The aim is to find the pressure at which N (Pa-3) has a lattice parameter a of 4.959 Å, within 0.030 Å. Method: r2SCAN+D3(BJ) in the unnamed code. The search is limited to 0, 1.5, 3 and 4.5 GPa, as runs at other settings are not possible.

A run at 0 GPa yields 5.555 Å. The current value is too high. It is known that pressure usually shortens the lattice parameters. This points to 3 GPa, and the run there gives 4.976 Å. Close enough to the target. Search finished after two runs.